The aim here is to find the pressure at which MoSeS (P-6m2) attains a band gap of 0.61 eV, to within 0.01 eV. The answer comes from calculations with LDA, run in Elk. All structures entered the calculations already relaxed, the relaxation having been done with PBE+D3(BJ). Calculations are available only at the following settings: 0, 1, 2 and 3 GPa.

Starting at 0 GPa gives a value of 0.66 eV. With the extreme setting of the first run giving too high a result, every remaining candidate lay on a single side of it. Of these, 1 GPa was tried next, and the calculation returned 0.61 eV. That is close enough to the target of 0.61 eV, so the search stops after two runs.